The aim is to find, among 10 crystals of space group Pm, a crystal whose band gap is 0.916 eV within 0.080 eV. Each candidate is calculated in turn with PBE in GPAW. The geometries used here come from an earlier relaxation with rev-vdW-DF2. The mean atomic mass of each candidate is already known and is listed below.

| candidate | mean atomic mass (u) |
|---|---|
| WSiSb2O8 | 48.6 |
| ZrWMo2Te6Se2 | 115.9 |
| Ge3SnO4 | 50.1 |
| WSiBi2O8 | 63.2 |
| WSiAs2O8 | 40.8 |
| Pb8TeSe5S2 | 140.3 |
| W4Te7Se | 142.3 |
| WSiP2O8 | 33.5 |
| GeSnTeSe | 99.5 |
| Ti4Te6SeS | 89.0 |

For crystals of space group Pm, earlier results link the mean atomic mass to the band gap. Those with a higher mean atomic mass mostly have a smaller band gap. The search makes use of this trend.

Candidate 1 is GeSnTeSe. Its band gap is 0.253 eV.

Since the value is too low, Ge3SnO4 is taken next for its lower mean atomic mass of 50.1 u. The result is 0.949 eV.

This crystal is the one that was sought. Its value matches the target of 0.916 eV within the tolerance.